Our aim was to find a candidate among 13 crystals of space group Pmmm with a longitudinal speed of sound within 0.10 km/s of 4.74 km/s. The calculations were done one crystal at a time in MACE with MACE-MPA-0. For each candidate, the mean nearest-neighbour distance is known from previous calculations:

| candidate | mean nearest-neighbour distance (Å) |
|---|---|
| MnFe3Ni5Pt3 | 2.5364 |
| NiIr3Si8 | 2.4136 |
| Ni2CuIr | 2.5757 |
| HfTi3C2N2 | 2.1574 |
| Hf2SiGeO8 | 1.9260 |
| CoCu2Ag | 2.5583 |
| Fe2Ni2PdPt3 | 2.6611 |
| CoPd3Si8 | 2.3987 |
| AlCo2Rh | 2.5184 |
| Mn2PdPt | 2.7083 |
| Sr2ScMnO5F | 2.1160 |
| TaNb3C4 | 2.2375 |
| Zr2HfSiO8 | 1.9859 |

Earlier results for crystals of space group Pmmm show that those with a larger mean nearest-neighbour distance mostly have a lower longitudinal speed of sound. We used this to guide which candidate to try.

1. For Ni2CuIr, our first candidate, we get a longitudinal speed of sound of 5.05 km/s.
2. This is too high, so next we tried a crystal with a larger mean nearest-neighbour distance: Fe2Ni2PdPt3, whose mean nearest-neighbour distance is 2.6611 Å. It gives 4.81 km/s.

This matches 4.74 km/s within the tolerance, so the search is over.